One of 9 crystals that contain magnesium is to be identified whose effective hole mass comes to 0.35 mₑ, within 0.08 mₑ. The candidates are calculated in turn with r2SCAN in VASP. For each candidate, the table below gives the band gap obtained in previous calculations.

| candidate | band gap (eV) |
|---|---|
| Mg3CdTeS3 (P3m1) | 1.5 |
| Mg3Hg2S5 (I-4m2) | 1.4 |
| MgCr2O4 (I4_1/amd) | 2.4 |
| MgAg2SnSe4 (I-4) | 0.7 |
| Mg4HfTiSe8 (P222_1) | 1.0 |
| Mg7ZnO8 (P2/m) | 4.7 |
| MgPb2Te2Se (I4/mmm) | 1.0 |
| MgSnSbP (I2_12_12_1) | 0.8 |
| Y2MgTe4 (P-6m2) | 1.3 |

Earlier results for crystals that contain magnesium show that those with a larger band gap mostly have a larger effective hole mass. This guides the choice of the next candidate.

The first calculation, for Mg3Hg2S5, yields an effective hole mass of 0.60 mₑ.

The result exceeds the target. The next candidate is therefore Mg4HfTiSe8, whose band gap is smaller at 1.0 eV. Its result is 0.60 mₑ.

Being above the target, the result points to a crystal with a smaller band gap. For MgAg2SnSe4, with 0.7 eV, the calculation gives 0.31 mₑ.

The crystal thus meets the target of 0.35 mₑ, and no further candidate is examined.